InSbTeSe2 (single layer): film height against share of Se replaced by S

We search for the share of Se replaced by S that brings the film height of InSbTeSe2 (single layer) to 6.739 Å. The tolerance is 0.004 Å. All runs use PET-MAD-S 1.6 in UPET 0.3.1. The settings available for runs are 0, 33.3, 50, 83.3 and 100 %, and no others.

The search begins with a run at 83.3 %, which gives 6.537 Å. The value is too low. With one point the direction is unclear. At 100 %, the second run gives 6.469 Å. A straight line through the two latest points suggests 34 %. Running at 33.3 %, as close as the settings allow, gives 6.726 Å. That step helped, but not enough. We go on to 0 %. There the value is 6.737 Å. This falls within the tolerance of the target value, 6.739 Å. The search ends after four runs.